For NbBiC2 (P6_3mc), we looked for the pressure at which the volume per atom was 17.09 Å³, give or take 0.03 Å³. We ran PET-OMAD-S+D3(BJ) in UPET at one setting after another. We could only run calculations at 0, 0.5, 1 and 2 GPa, so we limited the search to these settings.

We started at 0 GPa and got 17.31 Å³. We were too high at this stage. Since pressure lowers the volume per atom, we moved to 0.5 GPa, on the side that should correct this. That run gave 17.23 Å³.

A straight line through the last two runs reached the target at about 1.38 GPa. The nearest setting available was 1 GPa, which gave 17.15 Å³. Still short of the target, we kept going in the same direction to 2 GPa. The result was 17.00 Å³. No available setting gave a value within the tolerance. The target of 17.09 Å³ was between the results for 1 GPa and 2 GPa, and since these two were neighbours, there was nothing left to test between them. We recorded 1 GPa as the closest, with 17.15 Å³, and noted that a straight line between the two results crossed the target at about 1.40 GPa.